Here we search 12 gallium-doped crystals for one with a substitution energy of 2.880 eV, with a tolerance of 0.100 eV. Each step is an LDA calculation in VASP for a single candidate. Earlier calculations give the change in volume per atom for every candidate, as shown in the following table.

```
candidate	crystal structure	defect	change in volume (%)
Ta3AlC2	P6_3/mmc	Ga-doped, cell of 48 atoms	-0.1
ZnCdSeS	P3m1	Ga-doped, cell of 36 atoms	-0.1
SiO2	I-42d	Ga-doped, +1% biaxial strain in the (001) plane, cell of 24 atoms	3.1
Si3Sn	R3m	Ga-doped, cell of 28 atoms	-2.1
Zn2GeSnO6	R3	Ga-doped, cell of 40 atoms	0.6
Ge3Sn3N8	Pm	Ga-doped, cell of 28 atoms	-1.4
Si5GeN8	I-4	Ga-doped, cell of 28 atoms	1.9
PdPtSi2	Pmn2_1	Ga-doped, cell of 32 atoms	0.2
Al10CoMo	R-3	Ga-doped, cell of 48 atoms	1.7
HfGeO4	Cmmm	Ga-doped, cell of 24 atoms	1.1
ZnCd3S4	P3m1	Ga-doped, −2.4% biaxial strain in the (0001) plane, cell of 32 atoms	0.8
YSc2AlN4	P2/m	Ga-doped, cell of 32 atoms	0.6
```

For gallium-doped crystals, earlier results suggest that a larger change in volume per atom usually goes with a higher substitution energy. This helps us decide which candidate to try.

1. Starting with Ga-doped PdPtSi2, we get a substitution energy of -0.337 eV.
2. Since the value falls short, we look for a larger change in volume per atom. Ga-doped SiO2 has 3.1 %, and its result is 6.096 eV.
3. From a linear estimate through the last two points, the target lay near a change in volume per atom of 1.7 %. The nearest candidate left was Ga-doped Al10CoMo, with 1.7 %. Its result was 1.667 eV.
4. If the change in volume per atom and the result were linked by a straight line, the target would sit at about 2.1 %. We choose Ga-doped Si5GeN8, whose change in volume per atom of 1.9 % is closest, and get 2.852 eV.

This lies within the tolerance, so the search ends with this crystal.